Looking through titanium-doped crystals for a given substitution energy

We have 10 titanium-doped crystals and want one whose substitution energy is -1.358 eV, give or take 0.080 eV. We calculate the substitution energy for one candidate after another with PBE in Quantum ESPRESSO 7.5.

The table below collects the change in volume per atom of each candidate, as earlier calculations give it.

\begin{tabular}{lrrr}
\hline
candidate & crystal structure & defect & change in volume (\%) \\
\hline
ZrWC & P3m1 & Ti-doped, cell of 27 atoms & -1.35 \\
CrCuGe2O6 & R3 & Ti-doped, cell of 40 atoms & 1.17 \\
YAl2N3 & P-3m1 & Ti-doped, cell of 24 atoms & 0.27 \\
Ta7Nb & Im-3m & Ti-doped, cell of 32 atoms & -0.23 \\
YSc2N3 & C2/m & Ti-doped, cell of 24 atoms & -1.82 \\
ScAlCl6 & R-3 & Ti-doped, cell of 32 atoms & 1.16 \\
VAl3O6 & R3 & Ti-doped, cell of 40 atoms & 0.37 \\
ZrN & rock salt & Ti-doped, cell of 32 atoms & -1.14 \\
TaSiC2 & P3m1 & Ti-doped, +1.5\% biaxial strain in the (0001) plane, cell of 32 atoms & -0.40 \\
VO & R-3m & Ti-doped, cell of 32 atoms & 0.23 \\
\hline
\end{tabular}

Here the change in volume per atom helps us. For titanium-doped crystals, earlier results show that a larger change in volume per atom mostly means a lower substitution energy, so we pick candidates accordingly.

We begin with Ti-doped ZrN and get 0.384 eV.

That lands too high. We choose Ti-doped ScAlCl6, which has a larger change in volume per atom of 1.16 %, and get -0.455 eV.

Since we're above the target, we try Ti-doped CrCuGe2O6, with its larger change in volume per atom of 1.17 %. It gives -2.410 eV.

The target is -1.358 eV, and the results plus the guiding rule place the wanted change in volume per atom somewhere between 1.16 % and 1.17 %. When we check the candidates we have not run yet, none of them has a change in volume per atom in that band. The search therefore ends here, with Ti-doped ScAlCl6 closest at -0.455 eV.